Target: a maximum atomic spin moment of 1.8 μB, within 0.1 μB, for one of 14 crystals that contain bromine. Calculations are done one at a time with PBE+D3(BJ) in GPAW 26.7.0.

From previous calculations, the density of states near the Fermi level of each candidate is listed below.

<table>
<tr><th>candidate</th><th>DOS within 0.2 eV of the Fermi level (states/eV per atom)</th></tr>
<tr><td>OsI2Br2 (Cmmm)</td><td>0.9</td></tr>
<tr><td>Sr2CoBr2O2 (I4/mmm)</td><td>0.4</td></tr>
<tr><td>VTeBrCl (Imm2)</td><td>0.5</td></tr>
<tr><td>Ni2PBr2Cl (Pmm2)</td><td>0.4</td></tr>
<tr><td>VBrO (Pmmn)</td><td>0.8</td></tr>
<tr><td>VPBr (P3m1)</td><td>0.7</td></tr>
<tr><td>TiBr3 (R-3)</td><td>0.7</td></tr>
<tr><td>RuSbBr6 (P-31m)</td><td>0.8</td></tr>
<tr><td>NbVAs2Br2 (Cm)</td><td>0.7</td></tr>
<tr><td>Fe2PBr (P4mm)</td><td>0.6</td></tr>
<tr><td>VPBr (P6_3mc)</td><td>0.8</td></tr>
<tr><td>Sr2FeBr2O2 (I4/mmm)</td><td>0.3</td></tr>
<tr><td>VBrClO (Imm2)</td><td>0.4</td></tr>
<tr><td>ZrTiBr3Cl3 (P31m)</td><td>0.5</td></tr>
</table>

Earlier results for crystals that contain bromine show that those with a higher density of states near the Fermi level mostly have a smaller maximum atomic spin moment. This guides the choice.

1. For VPBr (P6_3mc), taken first, the maximum atomic spin moment is 0.3 μB.
2. The result is below target. Next comes VTeBrCl, whose density of states near the Fermi level is lower at 0.5 states/eV per atom, and it gives 1.8 μB.

Match found. The search ends with this crystal.